**Strain along [001] under uniaxial stress needed for a given mean nearest-neighbour distance in K2S (antifluorite)**

Calculations with PBEsol, run in Quantum ESPRESSO, were used to find the strain along [001] under uniaxial stress that brings the mean nearest-neighbour distance of K2S (antifluorite) to 3.1772 Å, allowing a deviation of 0.0006 Å. Calculations for this entry are available only at 0, +0.75, +1.5 and +2.25 %.

Starting at 0 %, the calculation gives 3.1656 Å. Given that stretching a crystal usually moves its atoms apart, a result that is too low calls for a move toward +0.75 %. The run there gives 3.1692 Å. By a linear estimate from the last two runs, the target should lie near +2.42 %. Using the closest available setting, +2.25 %, gives 3.1774 Å. This meets the target of 3.1772 Å within the tolerance, and the search is complete.